**Searching films with (001) faces for a target density of states near the Fermi level**

Here there are 11 films with (001) faces, and the goal is the one whose density of states near the Fermi level comes to 1.871 states/eV per atom, within 0.070 states/eV per atom. Each candidate is calculated separately with r2SCAN, using GPAW 26.7.0. Earlier calculations provide the mean nearest-neighbour distance for all of the candidates, collected in this table:

```
candidate      crystal structure    film  mean nearest-neighbour distance (Å)
ZrN(001)               rock salt  11.4 Å                                 2.25
Pd(001)                      fcc  11.7 Å                                 2.76
Zr(001)                      fcc   8.9 Å                                 3.09
Pt(001)                      fcc   3.9 Å                                 2.73
Ga2Cu(001)                P4/mmm   5.8 Å                                 2.62
Ge(001)                    Pm-3m   8.1 Å                                 2.61
HfTa2Ge6(001)               C222   6.8 Å                                 2.66
Ti(001)                      fcc  12.3 Å                                 2.82
GeC(001)               rock salt   6.5 Å                                 2.14
Au(001)                      fcc   8.3 Å                                 2.91
YC2(001)                  I4/mmm  15.4 Å                                 1.66
```

For films with (001) faces, earlier results show that the mean nearest-neighbour distance and the density of states near the Fermi level mostly rise together, with a larger mean nearest-neighbour distance going along with a higher density of states near the Fermi level, and that guides the search.

Our first pick is HfTa2Ge6(001). It comes out at 0.688 states/eV per atom. The value is too low. The next choice is therefore Zr(001), which has a larger mean nearest-neighbour distance of 3.09 Å, and its result is 1.876 states/eV per atom. This is the one we wanted, and the search ends after two runs.